Here we look for a pressure that brings the lattice parameter c of GaCuO2 (R-3m) to 17.1577 Å. The tolerance is 0.0070 Å. The runs use PET-OMat-S+D3(BJ) in UPET. Keep the available settings in mind. They are 0, 2.5, 5, 7.5 and 10 GPa, and nothing in between.

At 0 GPa, the first run gives 17.2688 Å. The last value was too high. Since pressure usually shortens the lattice parameters, the right move is toward 2.5 GPa. The result there is 17.2292 Å. A straight line through the last two points meets the target at roughly 7.0 GPa. So we try 7.5 GPa next. The result is 17.1599 Å. That falls within the tolerance. We are done after three runs.

Below is a list of every run just described, kept in the order they were carried out.

\begin{tabular}{lr}
\hline
pressure (GPa) & c (Å) \\
\hline
0 & 17.2688 \\
2.5 & 17.2292 \\
7.5 & 17.1599 \\
\hline
\end{tabular}